This protocol describes a search for the strain along [111] under uniaxial stress at which the phonon-limited resistivity at 300 K of TiN (rock salt) equals 14.68 μΩ cm within 0.06 μΩ cm. All runs use PBEsol in the unnamed plane-wave code. No settings other than 0, +0.8, +1.6 and +2.4 % can be used for a run.

The starting point is 0 %, with a result of 14.23 μΩ cm. Because the opening run was made at an extreme setting and already gave a value that is too low, the search can only move in one direction. We continue with +0.8 %, which yields 14.51 μΩ cm.

Drawing a straight line through the last two results, we expect the target near +1.29 %. The closest setting we can use is +1.6 %. It gives 14.80 μΩ cm. Since +0.8 % and +1.6 % are adjacent settings and their results lie on opposite sides of the target of 14.68 μΩ cm, the search cannot go further. Neither is close enough. Of the two, +1.6 % comes nearer, giving 14.80 μΩ cm. Drawing a straight line between the two results, the target would lie at about +1.27 %.